The question is which pressure brings the minimum direct gap of SiO2 (Cc) to 6.592 eV, within 0.020 eV. Calculations with r2SCAN in GPAW 26.7.0 answer it. Runs are possible only at 0, 3, 6 and 9 GPa.

Starting at 0 GPa yields 6.369 eV.

The first setting lay at the edge of the range. The resulting value was too low. The search could only continue in one direction. It continued with 3 GPa. The value there is 6.596 eV. This meets the target of 6.592 eV within the tolerance. The search stops after two runs.